For Y2GaInO6 (R3), the mean nearest-neighbour distance is to be brought to 2.0247 Å, within 0.0030 Å, by varying the pressure. Calculations with PET-OMAD-S in UPET supply the values. Calculations are available only at 0, 4, 8, 12 and 16 GPa.

A first calculation at 0 GPa yields 2.0766 Å.

It is established that pressure usually brings the atoms closer together. With the value so far too high, the search continues at 4 GPa. The result is 2.0582 Å.

The last two runs, joined by a straight line, meet the target near 11.3 GPa. Of the available settings, 12 GPa is closest. It gives 2.0259 Å.

At 12 GPa, with 2.0259 Å, the target of 2.0247 Å is met after three runs.